The aim is to find which of 13 crystals of three elements has a mean nearest-neighbour distance of 2.761 Å, within 0.040 Å. The mean nearest-neighbour distance is calculated for one candidate at a time with PBEsol in VASP. Below, the table lists the mean atomic mass of each candidate, which is already known.

```
candidate  structure  mean atomic mass (u)
Si4Ge3Sn5       P3m1                  77.0
FeNi3B2         Fmm2                  42.3
NaSmO2      P6_3/mmc                  51.3
MgSnO3        Pca2_1                  38.2
Cu7AgO4         R-3m                  51.4
Hf5TiN6         C2/m                  85.4
Ca3Gd2Mg3       R-3m                  63.5
SrCaF4        P4/nmm                  33.9
ScAlN2           R3m                  25.0
In2BiSb        P-4m2                 140.1
ZnPbSe2       P4/mmm                 107.6
GeSn2Pb         Pmm2                 129.3
AlIn5N6         P2/m                  57.1
```

For crystals of three elements, earlier results show that a higher mean atomic mass mostly goes with a larger mean nearest-neighbour distance, and the choice of candidates followed this trend.

NaSmO2 is calculated first, with a result of 2.185 Å.

Too low, so a crystal with a higher mean atomic mass is tried: Hf5TiN6, at 85.4 u, which gives 2.218 Å.

Since the value is too low, the next candidate is GeSn2Pb, with a higher mean atomic mass of 129.3 u. Its result is 2.740 Å.

The search stopped here, since this crystal gives the required value within the tolerance.